AlBiO3 (R3c): locating a target density as a function of biaxial strain in the (0001) plane

The biaxial strain in the (0001) plane required for the density of AlBiO3 (R3c) to reach 8.81 g/cm³, within a tolerance of 0.02 g/cm³, is located by a series of r2SCAN+D4 runs in VASP. Calculations were restricted to -2.25, -1.5, -0.75 and 0 %.

A value of 8.65 g/cm³ results from the initial calculation at 0 %. Because stretching a crystal usually lowers its density and the current value was too low, -0.75 % was chosen for the next run, giving 8.75 g/cm³.

The target is estimated at roughly -1.20 % by a straight line through the last two points. The calculation is performed at the nearest available setting, -1.5 %, giving 8.86 g/cm³. No setting meets the tolerance. The neighbouring settings -1.5 % and -0.75 % give results either side of the target of 8.81 g/cm³, but neither lies close enough. The nearer is -1.5 %, with 8.86 g/cm³, and a straight line between the two results reaches 8.81 g/cm³ at about -1.16 %.